This entry seeks the strain along [001] under uniaxial stress at which BiO2 (C2/c) has a density of 9.48 g/cm³. A deviation of 0.01 g/cm³ is accepted. The runs use LDA in CP2K. Only the settings 0, +1, +2 and +3 % are available for runs.

The search starts at 0 %. The value there is 9.58 g/cm³. The result up to now is too high. The relevant fact is that stretching a crystal usually lowers its density. This points toward +2 %. At +2 % the value is 9.49 g/cm³. The tolerance is met. The search is complete after two runs.